Runs with mBJ in VASP are used to find the pressure at which PbTiO3 (P4mm) has a minimum direct gap of 2.24 eV, to within 0.03 eV. Each structure had first been relaxed with PBEsol. Calculations are available only at the following settings: 0, 2.5, 5, 7.5 and 10 GPa.

The first run, at 0 GPa, gives 2.78 eV. The first run was made at a setting at one end of the range, and its value was too high, so only settings on one side remain. The next run therefore uses 2.5 GPa, which gives 2.46 eV.

On a straight line through the two latest runs, the target falls at about 4.2 GPa. At 5 GPa, the nearest setting, the value is 2.32 eV. A linear estimate from the last two runs puts the target at about 6.4 GPa. The closest setting available is 7.5 GPa, and it gives 2.23 eV. This is within the tolerance, and the search ends after four runs.